## Searching among crystals that contain tin for a given minimum direct gap

We search 10 crystals that contain tin for a minimum direct gap of 1.1 eV, allowing a deviation of 0.1 eV. The calculations, one candidate at a time, use WC in PySCF. The structures entering these calculations come from an earlier relaxation with r2SCAN.

We can use the mean atomic mass, which is already known for all candidates, and which the table below lists.

```
candidate                  mean atomic mass (u)
CsSnBrCl2 (P4/mmm)                         80.5
SnS2 (Fd-3m)                               60.9
HfSnO3 (cubic perovskite)                  69.0
HfSnO3 (R3m)                               69.0
SnS (Pnma)                                 75.4
SiSn (I2_12_12_1)                          73.4
BaAg2SnS4 (I222)                           75.0
Si3SnO8 (Cmmm)                             27.6
ZrSnPb2O6 (Amm2)                           72.0
Ba2ZrSnO6 (Fm-3m)                          58.1
```

We can guide the search with a trend seen in earlier results for crystals that contain tin: where the mean atomic mass is higher, the minimum direct gap is mostly smaller.

Our first choice is CsSnBrCl2. Its minimum direct gap is 0.4 eV.

Since we are below the target, the next candidate should have a lower mean atomic mass. We choose ZrSnPb2O6, whose mean atomic mass is 72.0 u, and get 2.2 eV.

A straight line through the last two results puts the target at a mean atomic mass of about 77.2 u. Of the candidates left, SnS is closest, at 75.4 u. It gives 1.0 eV.

With this result the search is over, because this crystal is the one being sought.